### Band gap of Ge (diamond) and the thickness of a hydrogen-capped film with (111) faces required for a given value

The band gap of Ge (diamond) is to be brought to 0.599 eV, within 0.020 eV, by adjusting the thickness of a hydrogen-capped film with (111) faces. Each run is an r2SCAN calculation in GPAW. The geometries were taken from an earlier relaxation with PBEsol. Results can be obtained at 6.6, 9.9, 13.1 and 16.4 Å and at no other setting.

At 13.1 Å, the starting point, the result is 0.657 eV.

This is too high, and a single run cannot show which way to move, so a second run is made at 16.4 Å. It gives 0.592 eV.

That result lies within the tolerance, and the search is complete.